At what thickness of a film with (100) faces does the minimum direct gap of GeO2 (rutile) reach 2.637 eV, within 0.030 eV? Calculations with LAK in VASP 6.6.1 answer this question. The crystal structures had been relaxed beforehand with a different method, PBE. Calculations can be run only at the settings 4.5, 6.7, 9 and 11.2 Å.

We begin at 9 Å. The result is 2.780 eV. The value exceeds the target. To learn the direction, we try 4.5 Å, which gives 3.327 eV.

The direction was wrong, so the search reverses. The run at 11.2 Å gives 2.655 eV. The result falls within the tolerance around the target. The search is complete after three runs.